## Finding the share of Ag replaced by Na that gives TaAg2SbO6 (R-3) a chosen band gap

Calculations with PBE in VASP determine the share of Ag replaced by Na that brings the band gap of TaAg2SbO6 (R-3) to 2.753 eV within 0.060 eV. Calculations can be run at 0, 25, 50, 75 and 100 % and at no other settings.

At 25 % the value is 1.808 eV. The value is too low, and the direction is not yet known. A second run at 0 % gives 1.579 eV. Wrong way. Run at 50 % on the opposite side gives 1.895 eV. Still short of the target after a step the right way. At 75 %, further on, the result is 2.044 eV. Right direction, not far enough. Next 100 %: 2.731 eV. The search is complete after five runs, as this result lies within tolerance.